**Selecting from crystals that contain indium by formation energy**

Target: a formation energy of −0.68 eV/atom, within 0.02 eV/atom, among 9 crystals that contain indium. Candidates are run one by one with LDA in SIESTA. The mean nearest-neighbour distance of each candidate, known from earlier calculations:

\begin{tabular}{lr}
\hline
candidate & mean nearest-neighbour distance (Å) \\
\hline
AlIn3N4 (Cm) & 1.9948 \\
GaInS2 (R3m) & 2.4281 \\
YSc3In2P6 (C2/m) & 2.6522 \\
InCuSe2 (P3m1) & 2.4333 \\
AlInP2 (Pmc2\_1) & 2.4002 \\
GaIn3 (Cmmm) & 3.0182 \\
In4As3P (I-42m) & 2.5770 \\
Mg2In2HgBi (Pm) & 2.9739 \\
In5Au3Sn3Sb (Amm2) & 2.8341 \\
\hline
\end{tabular}

Earlier results show a pattern for crystals that contain indium. Those with a larger mean nearest-neighbour distance mostly also have a higher formation energy, which guides the next pick. For In4As3P, the first candidate, the result is −0.22 eV/atom. Too high. Next comes AlIn3N4, with a smaller mean nearest-neighbour distance of 1.9948 Å, giving −0.69 eV/atom. The match to −0.68 eV/atom identifies this crystal as the one sought. Two runs were made in all.